Target: a band gap of 0.156 eV, within 0.030 eV. Candidates: 13 crystals that contain zirconium. Method: rev-vdW-DF2 in CP2K 2026.2, one calculation at a time. A relaxation with PBE+D3(BJ) preceded these calculations. Candidates and their known mean atomic mass:

\begin{tabular}{lrr}
\hline
candidate & structure & mean atomic mass (u) \\
\hline
ZrHf2Se6 & C2/m & 102.45 \\
ZrHfS4 & C2/m & 66.33 \\
ZrHf2Ti2S10 & C2 & 57.64 \\
ZrSnSe4 & P2/m & 87.64 \\
ZrHfTe2Se2 & P2/m & 113.81 \\
BaZrTe6 & Amm2 & 124.27 \\
ZrPtSe4 & P2/m & 100.36 \\
ZrHfN2Cl2 & C2/m & 61.44 \\
ZrHfS4 & P-3m1 & 66.33 \\
ZrHfTaSe6 & P312 & 102.72 \\
ZrSnSe2S2 & P-3m1 & 72.00 \\
ZrHfTiSe6 & R3 & 87.93 \\
Zr3Se4S2 & P-3m1 & 72.63 \\
\hline
\end{tabular}

Earlier results for crystals that contain zirconium show a trend. Those with a higher mean atomic mass mostly have a smaller band gap. This guides the choice.

The first candidate is ZrSnSe2S2. Its band gap comes out at 0.279 eV.

The last result is too high. So a crystal with a higher mean atomic mass is next: Zr3Se4S2, with 72.63 u. It gives 0.147 eV.

The result is within the tolerance. The search ends with this crystal.